## Locating a crystal with a set defect formation energy among silicon vacancies

Which of 11 silicon vacancies has a defect formation energy of 14.4 eV, within 0.5 eV? Candidates are run in turn with r2SCAN+D3(BJ)-ATM in the unnamed code. Starting point: maximum shift of a host atom per candidate, from earlier calculations.

```json
[
  {"candidate": "Y2Si2O7", "crystal structure": "C2/m", "defect": "Si vacancy, cell of 32 atoms", "max. shift of a host atom (Å)": 0.593},
  {"candidate": "LaSi", "crystal structure": "Pnma", "defect": "Si vacancy, cell of 31 atoms", "max. shift of a host atom (Å)": 0.116},
  {"candidate": "SnSiO4", "crystal structure": "C222_1", "defect": "Si vacancy, cell of 23 atoms", "max. shift of a host atom (Å)": 0.963},
  {"candidate": "MgSiO3", "crystal structure": "R3c", "defect": "Si vacancy, cell of 39 atoms", "max. shift of a host atom (Å)": 0.327},
  {"candidate": "TiMoSi2C4", "crystal structure": "P3m1", "defect": "Si vacancy (site 2 of 2), cell of 31 atoms", "max. shift of a host atom (Å)": 0.298},
  {"candidate": "GaCuSiSe4", "crystal structure": "I-4", "defect": "Si vacancy, cell of 34 atoms", "max. shift of a host atom (Å)": 0.773},
  {"candidate": "Si2GeN4", "crystal structure": "Imma", "defect": "Si vacancy (6-fold site), cell of 27 atoms", "max. shift of a host atom (Å)": 0.589},
  {"candidate": "Zr2HfTiSi4O16", "crystal structure": "C2", "defect": "Si vacancy (site 1 of 3), cell of 23 atoms", "max. shift of a host atom (Å)": 0.206},
  {"candidate": "TiReSi", "crystal structure": "P-62m", "defect": "Si vacancy (6-fold site), cell of 26 atoms", "max. shift of a host atom (Å)": 0.158},
  {"candidate": "Zr2HfTiSi4", "crystal structure": "Pm", "defect": "Si vacancy (site 1 of 4), cell of 31 atoms", "max. shift of a host atom (Å)": 0.112},
  {"candidate": "MgZnSi2N4", "crystal structure": "Pc", "defect": "Si vacancy (site 1 of 2), cell of 31 atoms", "max. shift of a host atom (Å)": 0.312}
]
```

In earlier results for silicon vacancies, maximum shifts of a host atom and defect formation energies mostly moved in the same direction: a larger maximum shift of a host atom, a higher defect formation energy. This trend guides the selection here.

Run 1: the Si vacancy in Zr2HfTiSi4, 2.9 eV. Since the result is below target, the Si vacancy in GaCuSiSe4 is chosen for its larger maximum shift of a host atom of 0.773 Å. It gives 2.8 eV. Against the rule of thumb, the result for the Si vacancy in GaCuSiSe4 increased the distance to the target. Maximum shift of a host atom does not account for everything, so further candidates are calculated. Since the result is below target, the Si vacancy in SnSiO4 is chosen for its larger maximum shift of a host atom of 0.963 Å. It gives 14.2 eV. The search ends here with this crystal. Total: three runs.